The task is to find the biaxial strain in the (100) plane at which MnN (I4/mmm) has a strain normal to the plane of 1.029 %, to within 0.050 %. Calculations with PET-OMat-S, run in UPET 0.3.1, are used for this. The admissible settings are -2, -1, +1 and +2 %, and no values between them are computed.

Starting at +1 %, the calculation gives -0.013 %. Result so far: too low. Physical basis for the next step: a crystal that is stretched in a plane usually gets thinner across it. Next setting: -1 %, giving 0.357 %.

Since the last step did not go far enough, the search proceeds to -2 %, where the result is 0.997 %. Since this value is within the tolerance, no further run is needed. In total, the search took three runs.